## Target Debye temperature: a search among crystals that contain hafnium

This workflow searches 10 crystals that contain hafnium for a Debye temperature of 327.8 K, accepting results within 10.0 K. Each candidate is calculated in turn with MACE-MPA-0 in MACE 0.3.16. The volume per atom of each candidate is known from earlier calculations and is listed below.

| candidate | structure | volume per atom (Å³) |
|---|---|---|
| Hf3Cr2Al3 | P6_3/mcm | 16.907 |
| ZrHfTiVO8 | Pm | 19.203 |
| Hf2NbCN2 | I4mm | 11.667 |
| HfAg5Sn2 | Pmm2 | 19.674 |
| HfNb2VN4 | Pmm2 | 10.505 |
| HfTiCN | P3m1 | 11.131 |
| HfWO5 | C2 | 12.639 |
| Hf4Ni7Ge6 | Im-3m | 14.514 |
| HfPd | CsCl type | 18.413 |
| ZrHf2C2N | P-3m1 | 12.458 |

For crystals that contain hafnium, earlier calculations indicate that a lower Debye temperature mostly accompanies a larger volume per atom. The candidates are ranked accordingly. We begin with HfPd, which gives 204.9 K. The result lies below the target. We therefore move to a smaller volume per atom and try Hf4Ni7Ge6 (14.514 Å³), which gives 375.6 K. As the value exceeds the target, a crystal with a larger volume per atom is chosen next. This is Hf3Cr2Al3, at 16.907 Å³, and the result is 328.9 K. That matches the target within the tolerance, and the search stops.